Finding the biaxial strain in the (001) plane that gives MgAg2SiS4 (I-4) a chosen mean nearest-neighbour distance

For MgAg2SiS4 (I-4), we search for the biaxial strain in the (001) plane that brings the mean nearest-neighbour distance to 2.276 Å, accepting any result within 0.001 Å. All runs use PBEsol in VASP 6.6.1. Runs are available at 0, +1.5, +3 and +4.5 % and at no other settings.

The first run, at 0 %, gives 2.270 Å. The value obtained so far is too low. Since stretching a crystal usually moves its atoms apart, the next run uses +3 %, which gives 2.283 Å. From the last two results, a linear estimate places the target at roughly +1.4 %. The run at +1.5 %, the nearest available setting, yields 2.276 Å. The result is close enough to the target of 2.276 Å, and no further runs are needed.

Each of the runs above appears in the table below, in the order it was made.

```
strain (%)	mean nearest-neighbour distance (Å)
0	2.270
3	2.283
1.5	2.276
```